**Screening films with (11-20) faces that contain fluorine for a chosen value of the electron affinity**

Which of 11 films with (11-20) faces that contain fluorine has an electron affinity of 1.72 eV, within 0.05 eV, is settled here by calculating the candidates one after another with PBE in the unnamed plane-wave code.

Values of the band gap, known from earlier calculations, are collected below for all candidates.

| candidate | crystal structure | film | band gap (eV) |
|---|---|---|---|
| Li2ClF(11-20) | P3m1 | 10.7 Å | 5.55 |
| KYF4(11-20) | – | 8 Å, K at the surface | 6.40 |
| RbTlSnF6(11-20) | P3m1 | 6.2 Å | 4.85 |
| NaHClF(11-20) | R3m | 8.1 Å | 4.93 |
| KCaCO3F(11-20) | P-6m2 | 7.7 Å | 3.80 |
| CaClF(11-20) | P6_3/mmc | 7.9 Å | 5.30 |
| LuYSe2F2(11-20) | R-3m | 8.1 Å | 2.25 |
| CaIF(11-20) | P6_3/mmc | 5.5 Å | 3.86 |
| RbKY2F8(11-20) | – | 8 Å, Rb at the surface | 6.38 |
| CsKY2F8(11-20) | – | 8 Å, Cs at the surface | 6.36 |
| KNaY2F8(11-20) | – | 8 Å, Na at the surface | 6.43 |

Earlier results for films with (11-20) faces that contain fluorine show that those with a larger band gap mostly have a smaller electron affinity. This guides the choice among the candidates.

Starting with RbKY2F8(11-20), the calculation gives 1.14 eV. Since the value is too low, a crystal with a smaller band gap is chosen next. This is NaHClF(11-20), with 4.93 eV, and it gives 2.30 eV. Drawing a straight line through the last two results places the target near a band gap of 5.65 eV. The closest remaining candidate is Li2ClF(11-20), with 5.55 eV, which yields 1.76 eV. Since the result is close enough to the target of 1.72 eV, this is the crystal sought, found after three runs.